Which of 8 crystals of the ReO3 type has a bulk modulus of 261 GPa, within 7 GPa? The candidates were calculated one at a time with r2SCAN in VASP to answer this. The following table gathers the volume per atom of the candidates, taken from earlier calculations.

```
candidate  volume per atom (Å³)
BiF3                       23.1
WSe3                       29.5
WO3                        13.7
YF3                        20.6
YBr3                       43.0
ReO3                       13.4
WS3                        25.3
MoO3                       13.6
```

For crystals of the ReO3 type, previous results indicate that the bulk modulus is mostly lower when the volume per atom is larger, and the search made use of this.

For WS3, the first candidate, the calculated bulk modulus is 103 GPa. As the result falls short of the target, ReO3, with a smaller volume per atom of 13.4 Å³, is calculated next and gives 259 GPa. The value is close enough to 261 GPa to identify this crystal as the one sought, after two runs.